A search for a target strain normal to the plane of HfTa2Nb2N5 (I4mm) by adjusting the biaxial strain in the (001) plane

The aim is to find the biaxial strain in the (001) plane at which the strain normal to the plane of HfTa2Nb2N5 (I4mm) reaches 1.82 %, within 0.20 %. Calculations with MACE-MPA-0 in MACE are used to answer this. At settings other than -1.6, -0.8, +0.8 and +1.6 %, no runs could be done.

The search begins at +0.8 %, and the result there is −0.82 %.

Up to this point the value was too low. It is known that a crystal that is stretched in a plane usually gets thinner across it, so the search moved to −0.8 % and obtained 0.84 %.

A linear estimate based on the last two runs points to about −1.74 %. We therefore run at −1.6 %, the closest available setting, and obtain 1.73 %.

This is within the tolerance, so the search ended after three runs.